**Identifying a crystal with a given net spin moment per atom among crystals of space group Imm2**

For 10 crystals of space group Imm2, the net spin moment per atom is computed candidate by candidate with PBEsol in VASP 6.6.1 until one reaches 0.197 μB within 0.030 μB. Previously calculated mean nearest-neighbour distances for all candidates are as follows.

```
candidate   mean nearest-neighbour distance (Å)
Nb2CrCN2                                   2.10
TiFePbBiO6                                 1.97
CoCuPt                                     2.56
Mn3Te2Se                                   2.58
NiPt                                       2.57
CaZrMn2Co2                                 2.57
CuRhF8                                     1.82
TaNbV2O8                                   1.96
HfTi2VO8                                   1.94
CoPdPt                                     2.63
```

Earlier results for crystals of space group Imm2 show that a larger mean nearest-neighbour distance mostly accompanies a larger net spin moment per atom. This trend guides the choice of candidates. Starting with NiPt, the net spin moment per atom is 0.473 μB. Since the result is too high, the next candidate has a smaller mean nearest-neighbour distance. CoCuPt, with 2.56 Å, gives 0.711 μB. Contrary to the rule, the result for CoCuPt is further from the target. Mean nearest-neighbour distance therefore does not fully control the result. Since the result is too high, the next candidate has a smaller mean nearest-neighbour distance. Nb2CrCN2, with 2.10 Å, gives 0.291 μB. Assuming a straight line through the last two results, the target lies at a mean nearest-neighbour distance of about 2.00 Å. TiFePbBiO6 (1.97 Å) is closest and yields 0.500 μB. The result for TiFePbBiO6 moved away from the target, contrary to the rule of thumb, indicating that mean nearest-neighbour distance is not the only factor. The next candidate, CuRhF8, has a smaller mean nearest-neighbour distance of 1.82 Å, chosen because the last result was too high. Its result is 0.200 μB. The crystal therefore matches the target of 0.197 μB within tolerance, after five runs.